Among 9 crystals that contain zirconium, we search for one with a longitudinal speed of sound of 6.8 km/s within 0.1 km/s. Candidates are computed one by one using PBEsol in VASP 6.6.1.

Earlier calculations give the mean nearest-neighbour distance of each candidate, as listed below.

| candidate | mean nearest-neighbour distance (Å) |
|---|---|
| BaLa2ZrO6 (P2_1/c) | 2.206 |
| ZrPd2Si2 (I4/mmm) | 2.470 |
| CaZrO3 (cubic perovskite) | 2.220 |
| Zr2Pd (I4/mmm) | 2.871 |
| Zr2TiC3 (I4/mmm) | 2.216 |
| ZrTa2B6 (R-3m) | 2.008 |
| Th2ZrO6 (P-3m1) | 2.274 |
| ZrFe2 (cubic Laves) | 2.587 |
| ZrO2 (P2_1/c) | 2.084 |

Guided by earlier results for crystals that contain zirconium, in which a larger mean nearest-neighbour distance mostly accompanies a lower longitudinal speed of sound, the search picks candidates accordingly.

1. Starting with ZrTa2B6 yields 7.7 km/s.
2. Since the value is too high, BaLa2ZrO6 is tried next, having a larger mean nearest-neighbour distance of 2.206 Å. It yields 5.0 km/s.
3. Linear estimation from the latest pair suggests a mean nearest-neighbour distance near 2.074 Å, so ZrO2 (2.084 Å) is next, yielding 7.2 km/s.

The search concluded without a match. Based on the results obtained and the rule guiding the selection, the desired crystal should have a mean nearest-neighbour distance between 2.084 Å and 2.206 Å, yet none of the remaining untried candidates falls within this range. The closest computed value, 7.2 km/s, was found for ZrO2.